Following the band gap of BaSrZrTiO6 (F-43m) as the biaxial strain in the (001) plane changes, up to the target value

We want the biaxial strain in the (001) plane at which BaSrZrTiO6 (F-43m) has a band gap of 4.08 eV, give or take 0.01 eV. To find it we run B3LYP calculations with VASP. All crystal structures had been relaxed with r2SCAN before these calculations were run. We're limited here, because the only settings available for a run are -2, -1, 0, +1 and +2 %.

Our opening run at -2 % yields 4.25 eV. The first run lay at the limit of the available settings, and its value is too high. Of the settings left, 0 % is taken next. The result is 4.23 eV.

Right direction, not enough distance, so we push on to +1 %, which gives 4.15 eV. Following a straight line through the last two results lands us near +1.9 %. Running at the closest setting, +2 %, we get 4.08 eV. So we have hit the target of 4.08 eV within the tolerance, and it took four runs in total.